# Adjustment of the biaxial strain in the (0001) plane for a chosen density of Si9Ge5 (R3m)

To find the biaxial strain in the (0001) plane that gives Si9Ge5 (R3m) a density of 3.415 g/cm³ within 0.010 g/cm³, I ran a series of MACE-MPA-0 calculations with MACE 0.3.16. Only a fixed set of settings could be run, namely -4.5, -3, -1.5 and 0 %.

A first run at −1.5 % resulted in 3.498 g/cm³. It is known that stretching a crystal usually lowers its density. Because the current value was too high, this pointed to 0 % as the next setting, and the run there gave 3.420 g/cm³. With this value inside the tolerance, I ended the search, having made two runs.